Target: a band gap of 0.420 eV, with a tolerance of 0.070 eV, from a pool of 10 crystals that contain selenium. We calculate candidates one by one with PBE in FLEUR MaX-R8.1. The crystal structures were relaxed beforehand with PBEsol, a different method from the one used here. The mean atomic mass of each candidate is already known and listed here.

```
candidate,structure,mean atomic mass (u)
Be4TeSe3,P-43m,50.07
CdPb3Se3S,R3m,125.37
Mg3Cd3Te5Se,Cm,93.93
GaIn3Se4,I422,91.26
Pb4Se3S,Imma,137.22
Zn2SeS,Pmn2_1,60.45
SnPb2TeSe2,Immm,136.44
YHSe,P-6m2,56.30
SnSe2,rutile,92.22
Cu2TeSe,P-6m2,83.42
```

The choice follows a trend seen for crystals that contain selenium. Earlier results show that a higher mean atomic mass mostly comes with a smaller band gap.

The first candidate is Be4TeSe3, and its band gap comes out as 2.005 eV.

Above the target, so a higher mean atomic mass is next: CdPb3Se3S with 125.37 u. Result: 0.432 eV.

That is close enough to 0.420 eV. This crystal is the answer, and the search took two runs.